This section follows a search for the share of W replaced by Mo that gives W2SeS3 (single layer) a lattice parameter a of 3.30 Å, within 0.01 Å, the lattice parameter a being calculated with GFN1-xTB in tblite. Only the settings 0, 25, 50, 75 and 100 % are open to calculation, which means that the value in question has to be located within this fixed set.

At 0 %, the starting point, the result is 3.23 Å. Since the first run used a boundary setting and fell short of the target, there was no choice about the direction in which to proceed. The following run, with 25 %, gave 3.24 Å. The change was in the right direction but fell short, and a run at 50 %, further along, gives 3.25 Å.

Since the last step moved towards the target without reaching it, the setting is carried on to 75 %, which yields 3.27 Å. The last step went the right way but not far enough, so the next run goes further, to 100 %. It gives 3.30 Å. The result falls within the tolerance of the target, and the search is complete after five runs.